The task is to find the biaxial strain in the (001) plane at which Sr2MgCd3Bi2Sb2 (Cm) has a density of 6.178 g/cm³, within 0.009 g/cm³. I use MACE-MPA-0 calculations in MACE 0.3.16 for it. Keep in mind that the setup allows -1.6, -0.8, 0, +0.8 and +1.6 % and nothing else.

Starting at +1.6 %, I get a value of 6.112 g/cm³.
So far the value comes out too low. I choose +0.8 % next because stretching a crystal usually lowers its density, and it gives 6.157 g/cm³.
The value moves toward the target without reaching it, so I go on to 0 % and get 6.204 g/cm³.
Although 6.178 g/cm³ falls between the results for the neighbouring settings 0 % and +0.8 %, neither of them comes within the tolerance, so the search ends without a match. Of the two, +0.8 % comes closest with 6.157 g/cm³, and interpolating linearly between them puts the target near +0.44 %.